At what strain along [001] under uniaxial stress does the Fermi velocity of TiN (rock salt) reach 7.08 ×10⁵ m/s, to within 0.01 ×10⁵ m/s? This question is addressed here by calculations with PBE in Quantum ESPRESSO. The set of settings at which calculations were possible is limited to -2, -1, 0, +1 and +2 %.

The search begins at 0 %, where the value obtained is 7.04 ×10⁵ m/s.

Being too low, the first value calls for a second run, since the appropriate direction cannot be inferred from one result. At -2 %, the value is 7.11 ×10⁵ m/s.

The last two results, joined by a straight line, indicate a setting of about -1.1 %. The next run uses the closest available value, -1 %, and gives 7.08 ×10⁵ m/s.

The result is therefore within the tolerance, and the search concludes.